Which of 11 crystals of space group Imm2 has a shear modulus of 23.80 GPa, within 0.70 GPa? To find out, the shear modulus is calculated with Stillinger-Weber in LAMMPS for one candidate at a time. For each candidate, the mean nearest-neighbour distance is already known from earlier calculations, and we list it below.

| candidate | mean nearest-neighbour distance (Å) |
|---|---|
| Hg7Se6S | 2.605 |
| Hg5Te4S | 2.692 |
| ZnCd2TeS2 | 2.508 |
| Zn3TeSeS | 2.457 |
| Hg3TeSeS | 2.621 |
| Zn7SeS6 | 2.352 |
| ZnCd4S5 | 2.455 |
| Zn5Te2SeS2 | 2.473 |
| Zn3Cd2TeS4 | 2.430 |
| Cd5Te4Se | 2.732 |
| ZnCd2Hg2S5 | 2.477 |

Earlier results for crystals of space group Imm2 show that those with a larger mean nearest-neighbour distance mostly have a lower shear modulus. We use this to guide the choice among the candidates. The first candidate is Zn3TeSeS. Its shear modulus is 34.41 GPa. This is too high, so the next candidate should have a larger mean nearest-neighbour distance. We take Hg3TeSeS, with a mean nearest-neighbour distance of 2.621 Å, and obtain 17.11 GPa. To raise the value, the next candidate is ZnCd2TeS2, with a smaller mean nearest-neighbour distance, namely 2.508 Å. Its result is 32.85 GPa. A straight line through the last two results puts the target at a mean nearest-neighbour distance of about 2.573 Å. Of the candidates left, Hg7Se6S comes nearest, at 2.605 Å, and it gives 19.48 GPa. The search ends here without a match. Taken together, the results so far and the rule that guided the search place the wanted crystal at a mean nearest-neighbour distance between 2.508 Å and 2.605 Å. However, none of the candidates still untried falls in that interval. The nearest result came from Hg7Se6S, with 19.48 GPa.